For SiO2 (C2), the share of O replaced by N is sought at which the lattice parameter c comes to 6.76 Å, with a tolerance of 0.01 Å. Each run is an r2SCAN calculation in VASP 6.6.1. Calculations are available only at 0, 4.17, 6.25 and 12.5 %.

The initial run is made at 4.17 % and gives 6.80 Å. This is too high, and a single run does not show which direction lowers it, so a second run is made at 6.25 %. It gives 6.84 Å. The last step went in the wrong direction, so the next run is made on the other side, at 0 %. It gives 6.76 Å. This lies within the tolerance, and the search ends after three runs.